Which of these 14 crystals of three elements has a band gap of 3.35 eV, within 0.20 eV? I calculated the band gap with HSEsol in the unnamed plane-wave code, one candidate at a time. Structure relaxation was done earlier with PBE, and I kept those structures here.

For each candidate the mean atomic mass is already known and given here.

```
candidate             mean atomic mass (u)
MgIn2O4 (spinel)                     45.42
TiSi2O6 (C2)                         22.23
Hf3SnO8 (P4/mmm)                     65.18
Sc3AlN4 (C2/m)                       27.23
YNiSb (half-Heusler)                 89.79
GaSb3As4 (R3m)                       91.84
Be3CoO4 (Amm2)                       18.75
Ga2AsP (P-4m2)                       61.34
TiNbO4 (Pmn2_1)                      34.13
AlIn6N7 (C2/m)                       58.14
Al3As2P (Cmc2_1)                     43.63
Li7SbO6 (R3)                         19.02
Hf5GeN8 (Pm)                         76.94
LiPbN (P4_2/mmc)                     76.05
```

Among crystals of three elements, a higher mean atomic mass has mostly gone with a smaller band gap in earlier results, so I let that guide which candidate to try.

I started with Hf5GeN8, which gives 2.28 eV. That is too low, so next is a crystal with a lower mean atomic mass: Ga2AsP, with 61.34 u. It gives 1.59 eV. Ga2AsP did not follow the rule of thumb and moved away from the target, so mean atomic mass alone does not decide it. The search goes on. Since the result is below the target, I picked TiNbO4, with a lower mean atomic mass of 34.13 u. Its result is 0.00 eV. The result for TiNbO4 moved away from the target, against the rule of thumb, so mean atomic mass is not all that counts. I continued the search. Since the result is below the target, I picked Be3CoO4, with a lower mean atomic mass of 18.75 u. Its result is 3.47 eV. This is the crystal I was looking for, so the search ends here.